Starting from 13 crystals of three elements, candidates were calculated one by one with vdW-DF2 in VASP to find one with a density of 9.0 g/cm³, within 0.2 g/cm³.

Each candidate's mean atomic mass was known beforehand, as listed here.

```
candidate        mean atomic mass (u)
HfSiC2 (P-4m2)                     58
MnCoF6 (R-3)                       28
BaGeF6 (R-3m)                      40
LiBS2 (I-42d)                      20
SrNiCl6 (R-3m)                     45
LiAlO2 (R3m)                       16
NaTi2O4 (Pnma)                     26
Ti2CoW (P4/mmm)                    85
NaTi2O4 (Imm2)                     26
Si7GeC8 (F-43m)                    23
TiVO3 (R3c)                        29
SiC2N4 (Pn-3m)                     15
BaW2O6 (P-31m)                     67
```

For crystals of three elements, earlier results indicated that the density is mostly higher where the mean atomic mass is higher. This was used to pick candidates.

First, HfSiC2 was calculated, giving 6.9 g/cm³. Since the value was too low, Ti2CoW was calculated next, as its mean atomic mass of 85 u was higher. The result was 9.1 g/cm³. This crystal satisfied the target within the tolerance, and no further candidates were checked.